**Worked example: the share of Cd replaced by Hg at which CdTe (zinc blende) reaches a given volume per atom**

The task is to find the share of Cd replaced by Hg at which CdTe (zinc blende) has a volume per atom of 35.365 Å³, within 0.020 Å³. Each trial is a PET-MAD-S 1.6 calculation in UPET. It should be borne in mind that the computations are limited to 0, 25, 50, 75 and 100 %.

The opening run is made at 100 %, and it returns 35.603 Å³. The opening run, at an extreme setting, gave too high a value. That leaves settings on a single side. Next is 75 %, with a result of 35.468 Å³. A linear estimate from the last two runs puts the target at roughly 56 %. The nearest setting we can use is 50 %, and there the result is 35.369 Å³. That result is close enough to the target of 35.365 Å³, and the search ends after three runs.